### Screening crystals that contain nickel for a target mean nearest-neighbour distance

Which of 15 crystals that contain nickel has a mean nearest-neighbour distance of 2.584 Å, within 0.030 Å? Candidates are calculated one at a time with PBEsol in Quantum ESPRESSO.

Each candidate is listed with its known mean atomic mass:

| candidate | mean atomic mass (u) |
|---|---|
| NiPdGe2 (Pmn2_1) | 77.6 |
| Mn3Co3Ni2N2 (Pmmm) | 48.7 |
| TiZn2Ni2SiO8 (Imm2) | 32.3 |
| BeNi (CsCl type) | 33.9 |
| NiPt6Si (P4/mmm) | 157.2 |
| CoNiO2 (R-3m) | 37.4 |
| Ti2NiSi6 (Immm) | 35.9 |
| NiPt (WC type) | 126.9 |
| Mn2FeNi3 (Pmmm) | 57.0 |
| CoNi2Pd (P3m1) | 70.7 |
| NiCu3 (R-3m) | 62.3 |
| InNi (CsCl type) | 86.8 |
| Ni3Sn2Sb2 (C2/m) | 93.9 |
| CoNiPd (P3m1) | 74.7 |
| La2TiNiO6 (P4/mmm) | 48.0 |

Among crystals that contain nickel, earlier results show that a higher mean atomic mass mostly goes with a larger mean nearest-neighbour distance. This guides the choice of candidates. First, NiPdGe2 is calculated. Its mean nearest-neighbour distance is 2.405 Å. Next, with a higher mean atomic mass: Ni3Sn2Sb2 (93.9 u), giving 2.575 Å. The crystal therefore meets the target 2.584 Å, which completes the search.